Calculations with PBEsol in VASP 6.6.1 are used to find the share of As replaced by P at which AlInAs2 (Cm) has an effective hole mass of 0.292 mₑ, to within 0.009 mₑ. At settings other than 0, 16.7, 50, 83.3 and 100 %, no runs could be done.

A first run at 16.7 % results in 0.159 mₑ. This lies below the target. To find out which way to go, a second run is made at 50 %, and it gives 0.229 mₑ. From a straight line through the last two runs, the target should be reached near 80 %. The run at 83.3 %, the nearest available setting, gives 0.287 mₑ. This is within the tolerance, so the search ended after three runs.